Calculations with mBJ in VASP are used to find the biaxial strain in the (001) plane at which the minimum direct gap of Al2GaSb2As (Imm2) comes to 1.22 eV, within 0.01 eV. The crystal structures had been relaxed with r2SCAN before these calculations. For this question the available settings are 0, +0.5, +1 and +1.5 %. No other values can be computed.

The first run, at 0 %, gives 1.25 eV.

The first run used a setting at one end of the available range, and its result was too high. Only settings on one side of it remain, so the next run uses +1 %, which gives 1.22 eV. This meets the target of 1.22 eV within the tolerance, and no further runs are needed.